## Biaxial strain in the (0001) plane as a route to a target density in Si7Ge4SnC4 (P3m1)

Calculations with GFN1-xTB in tblite are used to find at which biaxial strain in the (0001) plane the density of Si7Ge4SnC4 (P3m1) comes to 3.984 g/cm³, within 0.009 g/cm³. Runs could be performed at -1.6, -0.8, 0, +0.8 and +1.6 % and at no other settings.

A first calculation at 0 % gives 4.002 g/cm³.

Here the value was too high, and stretching a crystal usually lowers its density. The next setting chosen on that basis was +1.6 %, giving 3.913 g/cm³.

Next comes +0.8 %, between 0 % and +1.6 %, whose results enclose the target. It gives 3.957 g/cm³.

No setting met the target. The neighbouring settings 0 % and +0.8 % bracket the target of 3.984 g/cm³, but neither result falls within the tolerance. The closer of the two is 0 %, with 4.002 g/cm³, and a straight line between the two results reaches the target at about +0.32 %.